This section searches 10 crystals of three elements for a refractive index of 2.67, within 0.04. Each candidate is calculated in turn with PW91 in VASP. Before these calculations, all structures were relaxed with PBEsol.

For each candidate, the band gap is already known from previous calculations. The table collects these values.

```
candidate     structure  band gap (eV)
SrHF       half-Heusler           4.60
CaPbF4             R-3m           4.61
Be4TeSe3          P-43m           2.00
CdHF       half-Heusler           2.23
BaHF       half-Heusler           3.81
ScAlN2              R3m           3.04
Be4Te3Se          P-43m           1.93
ScAlO3              R3c           4.77
SrCaF4             R-3m           7.11
ZnHF       half-Heusler           2.11
```

The choice of candidates is guided by earlier results. For crystals of three elements, those with a larger band gap mostly have a lower refractive index.

The first candidate is BaHF. Its refractive index comes out as 1.70. The value is below the target. The next candidate should have a smaller band gap. Be4Te3Se has 1.93 eV, and it gives 2.67. This is within the tolerance. This crystal is the one sought.